I want to find the strain along [100] under uniaxial stress at which Pd3PtSi2Ge2 (Pm) has a mean nearest-neighbour distance of 2.486 Å, within 0.001 Å. For this, I run PBE calculations in VASP. The protocol allows runs at -0.5, 0, +0.5 and +1 % and at no other settings.

The first run, at +1 %, gives 2.489 Å.
The last run left the value too high. Given that stretching a crystal usually moves its atoms apart, the next setting should be 0 %. With it I get 2.483 Å.
I estimate the target at about +0.50 % with a straight line through the previous two runs. Running at +0.5 %, the nearest setting, I obtain 2.486 Å.
This is close enough to 2.486 Å, so no further run is needed.

Below, the runs described in this protocol are given in the order in which I made them.

| strain (%) | mean nearest-neighbour distance (Å) |
|---|---|
| 1 | 2.489 |
| 0 | 2.483 |
| 0.5 | 2.486 |